The aim is to find, among 9 point defects in crystals that contain zinc, a crystal whose change in volume per atom is 1.577 % to within 0.090 %. Each candidate is calculated in turn with r2SCAN0 using the unnamed plane-wave code.

Earlier calculations already give the distance to the site's neighbours for every candidate, as listed here:

```
candidate   crystal structure                      defect  mean distance to neighbours (Å)
ZnTe                   P6_422  Hg-doped, cell of 24 atoms                            2.822
ZnCdSi2As4                I-4  Hg-doped, cell of 64 atoms                            2.616
ZnS                       R3m                       5% Sb                            2.687
Cu2ZnSnS4                 I-4  Ru-doped, cell of 40 atoms                            2.339
ZnGa2O4                spinel  Cd-doped, cell of 56 atoms                            2.099
InGaZnO4                  R3m  Cr-doped, cell of 28 atoms                            2.037
ZnGeAs2                 I-42d  Pb-doped, cell of 40 atoms                            2.642
ZnSnO3                    R-3  Se-doped, cell of 40 atoms                            2.469
ZnCu2SiTe4              I-42m  Hg-doped, cell of 32 atoms                            2.798
```

Earlier results for point defects in crystals that contain zinc show that those with a larger distance to the site's neighbours mostly have a larger change in volume per atom, which helps guide the choice of the next candidate.

Starting with Hg-doped ZnCu2SiTe4, the calculation gives 1.223 %. The result is too low, so a crystal whose distance to the site's neighbours is larger comes next. That is Hg-doped ZnTe (2.822 Å), which gives 1.600 %. That matches the target of 1.577 %, and the search ends after two runs.